At what share of Mo replaced by W does NbMo2 (CdI2 type) reach a volume per atom of 16.572 Å³, to within 0.008 Å³? Calculations with PET-MAD-S 1.6 in UPET answer this. The runs are restricted to 0, 25, 50, 75 and 100 %. No other settings can be used.

We start at 25 %, which gives 16.493 Å³. That is too low, and a single run does not show which way to go, so a second run is made at 0 %. It gives 16.463 Å³. On a straight line through the two most recent points, the target would be met at about 91 %. The closest available setting, 100 %, gives 16.620 Å³. From a straight line through the last two runs, the target should lie near 69 %. A run at 75 %, the nearest setting on offer, gives 16.569 Å³. This meets the target of 16.572 Å³ within the tolerance, so no further runs are needed.